# The formation energy of crystals of space group Pm that contain phosphorus: locating a crystal with a wanted value

The question is which of 9 crystals of space group Pm that contain phosphorus has a formation energy of -0.36 eV/atom, within 0.01 eV/atom. It is answered by calculating the formation energy of the candidates one by one, with PBEsol in VASP. The table below gives the known mean atomic mass of all candidates.

```
candidate,mean atomic mass (u)
Al6Sb3As2P,59.0
In3BAs2P2,70.9
Al10Sb3As2P5,47.0
In4SbAsP2,89.7
AlGaIn2P4,56.3
Ga8Sb2As3P3,69.9
Al2B4Sb2PN3,34.5
AlGaInAs2P,65.4
AlGa3PN3,38.6
```

Among crystals of space group Pm that contain phosphorus, a higher mean atomic mass has mostly been found together with a higher formation energy in earlier results. The search is guided by this rule. First, Ga8Sb2As3P3 is calculated, and a value of -0.25 eV/atom is found. This result is too high, so a crystal with a lower mean atomic mass is chosen next: Al6Sb3As2P, whose mean atomic mass is 59.0 u. It gives -0.25 eV/atom. The value is too high. The next candidate is therefore Al10Sb3As2P5, whose mean atomic mass of 47.0 u is lower, and -0.35 eV/atom is found for it. The crystal that was sought has thus been found.